Which of 14 films that contain copper has an electron affinity of 4.63 eV? A deviation of up to 0.08 eV is accepted. The electron affinity is computed with LDA in CP2K, for one crystal after another. Before these calculations, the structures had been relaxed with PBEsol. The table below gives the known band gap of each candidate. The values are taken from earlier calculations.

```
candidate,crystal structure,film,band gap (eV)
InCuO2(11-20),P6_3/mmc,5.0 Å,0.26
La2YCu3O6(110),C2/m,10.8 Å,2.31
Cu2BrCl(010),Pmc2_1,6.6 Å,1.36
Cu2GeSe3(010),Cc,11.8 Å,0.17
InCuSe2(110),I-42d,6.1 Å,0.64
CuH(11-20),wurtzite,5.7 Å,0.77
InCuTe2(110),I-42d,6.5 Å,0.26
ScIn2Cu3O6(010),C2/m,4.9 Å,0.68
GaCuSeS(010),Cc,3.8 Å,1.95
AlInCu2O4(10-10),P-3m1,5.3 Å,0.61
GaInCu2O4(11-20),P-3m1,7.8 Å,0.21
InCu3O2(0001),R-3m,13.0 Å,0.31
ScAlCu2O4(010),C2/m,6.1 Å,1.97
Cu2O(111),Pn-3m,4.9 Å,0.77
```

The choice of candidates is guided by earlier results for films that contain copper. In these, the electron affinity is mostly smaller when the band gap is larger.

The search starts with AlInCu2O4(10-10). The result is 4.81 eV.

The value exceeds the target. A crystal with a larger band gap is chosen next: CuH(11-20), at 0.77 eV. It gives 3.87 eV.

Fitting a straight line to the last two results gives a band gap of about 0.64 eV. Of the candidates left, InCuSe2(110) is closest, with 0.64 eV. It yields 4.66 eV.

This crystal meets the tolerance. The search among candidates is complete.